## Target maximum zone-centre phonon frequency without LO shift within crystals of three elements: candidate search

Sought is the crystal among 13 crystals of three elements with a maximum zone-centre phonon frequency without LO shift of 229.2 cm⁻¹, within 20.0 cm⁻¹. The maximum zone-centre phonon frequency without LO shift is calculated one candidate at a time with PBEsol in GPAW.

From previous calculations, the bulk modulus is available for each candidate. These values are given below.

| candidate | structure | bulk modulus (GPa) |
|---|---|---|
| ScInN2 | R3m | 142.97 |
| TaCuIr2 | P4/mmm | 291.18 |
| Mg2SnS3 | P-3m1 | 72.13 |
| LaRh3B | Pm-3m | 183.26 |
| Sn3SeS2 | P-3m1 | 58.64 |
| GaIn2Sb3 | Imm2 | 46.68 |
| K3SbTe4 | I-43m | 13.07 |
| HgCdSe2 | P-4m2 | 52.15 |
| SnPbSe2 | R-3m | 54.92 |
| TiNbRu2 | P4/mmm | 245.02 |
| LaLuO3 | P6_3/mmc | 140.10 |
| Li2AgPb | F-43m | 47.59 |
| LuYO3 | P3m1 | 157.18 |

Among crystals of three elements, a higher bulk modulus has mostly been found together with a higher maximum zone-centre phonon frequency without LO shift in earlier calculations, and the search is guided accordingly.

1. For HgCdSe2, the first candidate, the maximum zone-centre phonon frequency without LO shift comes out as 181.2 cm⁻¹.
2. This is too low, so a crystal with a higher bulk modulus is taken next: Mg2SnS3, with 72.13 GPa. It gives 344.3 cm⁻¹.
3. The linear estimate based on the last two results is a bulk modulus of 58.03 GPa. Sn3SeS2, with 58.64 GPa, is the closest candidate left, and 224.6 cm⁻¹ is obtained.

This crystal is therefore the one that was sought, and the search ends.